## Selection of a crystal with a given net spin moment per atom from crystals that contain tantalum

Using VASP and r2SCAN, the net spin moment per atom is calculated for candidates from a set of 16 crystals that contain tantalum, one at a time, until a value within 0.02 μB of 0.15 μB is found. The crystal structures were relaxed beforehand with PBEsol. For each candidate, the density of states near the Fermi level from earlier calculations is as follows.

```
candidate,DOS within 0.2 eV of the Fermi level (states/eV per atom)
TaMn (Cmmm),0.945
Ti2Ta (cubic Laves),1.251
Ti3Ta2Co4Cu (P4mm),0.641
TaFePb2O6 (P4/mmm),0.097
TaCo (WC type),0.922
TaCrN2 (R-3m),0.489
Ta4CoRuMo2 (R-3m),0.335
Ba2TaRuO6 (P4/mmm),0.199
TaCoNiRu (Pmmm),0.590
TaCo6SiGe (P-6),0.721
TaCo2 (cubic Laves),0.794
TaFeSi2Pb2 (C2/m),0.465
TaRuSn2O6 (Fm-3m),0.279
Ta4Cr2N3 (C2/m),0.493
Ta2MnFe (P4/mmm),0.579
Ba2TaRuO6 (Fm-3m),0.320
```

Selection rule, valid for crystals that contain tantalum: a higher density of states near the Fermi level mostly indicates a larger net spin moment per atom, according to earlier results.

1. Starting with TaCoNiRu, the calculation yields a net spin moment per atom of 0.35 μB.
2. Above target. Selecting a lower density of states near the Fermi level: Ta4CoRuMo2, density of states near the Fermi level 0.335 states/eV per atom, result 0.16 μB.

This crystal meets the criterion, which concludes the search.